Calculations with MACE-MPA-0 in MACE are used to determine the strain along [100] under uniaxial stress at which the density of Fe9PtSn2 (Cmmm) equals 9.414 g/cm³, within a tolerance of 0.004 g/cm³. Runs are available at 0, +1.2, +2.4 and +3.6 % and at no other settings.

The run at 0 % serves as a starting point and gives 9.458 g/cm³. It is known that stretching a crystal usually lowers its density. With the present value too high, the search therefore continues with +2.4 %, and the result is 9.385 g/cm³.

The last two runs suggest, by a linear estimate, a setting of about +1.4 %. The closest one available is +1.2 %, and it yields 9.415 g/cm³. With this value the target of 9.414 g/cm³ is met within the tolerance, and the search is finished.